This section describes how I searched for the biaxial strain in the (0001) plane at which the in-plane stress of TiHgB2O6 (R-3) equals 3.61 GPa within 0.40 GPa, with calculations at the PBEsol level in VASP 6.6.1. Only -1.5, -0.75, +0.75 and +1.5 % can be used as settings.

Starting at +1.5 %, I obtain 4.41 GPa. The value so far is too high. Since more stretching needs more tensile stress, I moved to -0.75 %, which gave -2.14 GPa. Since the results at -0.75 % and +1.5 % bracket the target, the next run was at +0.75 %, between the two. It yields 2.19 GPa. Since the target of 3.61 GPa lies between the results of the adjacent settings +0.75 % and +1.5 %, and neither is within the tolerance, the search stops here without a match. I take +1.5 % as the closest setting (4.41 GPa). A linear estimate puts the target at about +1.23 %.